Among 12 films with (11-20) faces, a crystal with an electron affinity of 3.50 eV, within 0.03 eV, is sought. Each candidate is calculated in turn with PBE+D3 using GPAW. The calculations used structures previously relaxed with PBE. Earlier calculations give the following values of band gap for the candidates.

```
candidate        crystal structure                    film  band gap (eV)
MgZnSe2(11-20)                P3m1                   8.3 Å          2.358
ZnCdTe2(11-20)                P3m1                   6.7 Å          1.927
Al2PN(11-20)                  P3m1                   5.2 Å          1.421
AlGaSbP(11-20)                 R3m                   4.1 Å          1.683
GePb3C2(11-20)                P3m1                   4.0 Å          0.470
Ga2PN(11-20)                     –   8 Å, N at the surface          0.842
AlInSbP(11-20)                P3m1                   4.3 Å          1.558
GaInAsP(11-20)                P3m1                   6.2 Å          1.082
Ga2SbP(11-20)                    –  8 Å, Sb at the surface          1.330
AlGaSbAs(11-20)               P3m1                   4.2 Å          1.652
Cd2TeSe(11-20)                P3m1                   9.1 Å          1.460
CuAgCl2(11-20)                P3m1                   7.9 Å          1.360
```

The choice of candidates follows a trend seen in earlier results for films with (11-20) faces, where a larger band gap mostly goes with a smaller electron affinity.

First, AlGaSbAs(11-20) is calculated. Its electron affinity is 3.55 eV. Too high. Moving to a larger band gap, the next candidate is ZnCdTe2(11-20) (1.927 eV), with a result of 3.51 eV. The search ends here, since this crystal meets the target within the tolerance.